# A target formation energy among crystals that contain niobium

This brief searches 10 crystals that contain niobium for a formation energy of −0.5179 eV/atom within 0.0500 eV/atom. Candidates are calculated one by one with r2SCAN in GPAW 26.7.0. Below is the mean nearest-neighbour distance of each candidate, taken from earlier calculations.

| candidate | structure | mean nearest-neighbour distance (Å) |
|---|---|---|
| NbSi2 | P6_222 | 2.58 |
| TiTa2Nb2Ru5 | P4/mmm | 2.69 |
| Nb3RuO8 | Immm | 2.00 |
| NbVN2 | Pmm2 | 2.13 |
| RbNbN2 | R-3m | 2.32 |
| NbCo2Ir | P4/mmm | 2.63 |
| Ti2NbVSi8 | C222 | 2.51 |
| HfNb2N3 | P2/m | 2.20 |
| NbAu | P4/nmm | 2.85 |
| Hf2TaNbC4 | C2/m | 2.26 |

For crystals that contain niobium, earlier data link a larger mean nearest-neighbour distance to a higher formation energy in most cases, and this steers the selection. The search starts with RbNbN2, which gives −0.7976 eV/atom. The last result is too low, so a crystal with a larger mean nearest-neighbour distance comes next: Ti2NbVSi8, at 2.51 Å. It gives −0.4971 eV/atom. This crystal is the one sought, and the search ends.